# Picking a crystal by its density from crystals that contain rhodium

The task is to find, among 12 crystals that contain rhodium, a crystal whose density is 10.52 g/cm³ within 0.30 g/cm³. I run PBE in VASP 6.6.1 for one candidate after another. The mean atomic mass is known for all candidates. The table below shows it.

```
candidate            mean atomic mass (u)
CsRh3 (Cu3Au type)                 110.41
RhH6 (F-43m)                        15.57
Be2Rh (R-3m)                        40.31
RhO2 (fluorite)                     44.97
RbLi3Rh (Pm-3m)                     41.84
RhIr2 (CdI2 type)                  162.45
Cs2RhC (P6/mmm)                     95.19
Al3Rh2 (P-6m2)                      57.35
Rh2H (antifluorite)                 68.94
AgRh2 (P6/mmm)                     104.56
YRh4Ru2 (I4/mmm)                   100.38
Al5Rh (P6/mmm)                      39.64
```

To pick candidates, I rely on what earlier results show for crystals that contain rhodium: those with a higher mean atomic mass mostly have a higher density.

1. My first calculation is for Al3Rh2, which gives 6.09 g/cm³.
2. The result is below the target. I therefore choose YRh4Ru2, with a higher mean atomic mass of 100.38 u, and get 10.42 g/cm³.

With this result I have found the crystal I was looking for.